Which of 14 crystals of space group F-43m has a band gap of 1.0 eV, within 0.2 eV? The band gap was calculated for one candidate at a time with LDA in CP2K.

For each candidate, the formation energy has already been calculated. These values are collected below.

| candidate | formation energy (eV/atom) |
|---|---|
| SnSiO4 | -2.109 |
| RbKAlAgF6 | -2.964 |
| CsRbScTlCl6 | -2.087 |
| TiGeO4 | -2.502 |
| NaVAgF6 | -2.473 |
| CsRbSnI6 | -1.272 |
| CsRbAgSbCl6 | -1.461 |
| Mg4SiSnO8 | -2.679 |
| Zn2HgSn | 0.251 |
| Ti2MnO4 | -2.815 |
| ZrSiO4 | -3.179 |
| ZnIn4CdO8 | -1.679 |
| TiSiO4 | -3.075 |
| Zn2InHg | 0.191 |

Earlier results for crystals of space group F-43m show that those with a higher formation energy mostly have a smaller band gap. This tendency guides the choice of the next candidate.

The search begins with TiGeO4, which gives 4.3 eV. The next candidate is Zn2InHg, selected for its higher formation energy of 0.191 eV/atom, since the previous value was too high. Its result is 0.0 eV. As the result falls short of the target, the search moves to a lower formation energy. The next candidate, CsRbSnI6 (-1.272 eV/atom), yields 0.0 eV. The value lies below the target. CsRbScTlCl6, whose formation energy is lower at -2.087 eV/atom, is therefore calculated next and gives 3.0 eV. Linear estimate from the last two points: target at a formation energy of about -1.544 eV/atom. Closest remaining candidate: CsRbAgSbCl6, at -1.461 eV/atom. Result: 0.9 eV. This crystal meets the target within the tolerance and is the one sought.